Target density of TiAg3 (P6_3/mmc): scan over biaxial strain in the (0001) plane

The task was to find the biaxial strain in the (0001) plane at which the density of TiAg3 (P6_3/mmc) reached 8.76 g/cm³, within 0.02 g/cm³. This was answered with calculations using EAM in LAMMPS 22 Jul 2025. Only the settings -2, -1, 0, +1 and +2 % were accessible to the calculations.

We started at +2 %, which gave 8.66 g/cm³. The next setting followed from physics: stretching a crystal usually lowers its density. As the value was too low, we ran 0 %, which gave 8.88 g/cm³. Drawing a straight line through the last two results gave about +1.1 % for the target. The run at +1 %, the nearest possible setting, gave 8.77 g/cm³. This was within the tolerance, and the search ended there.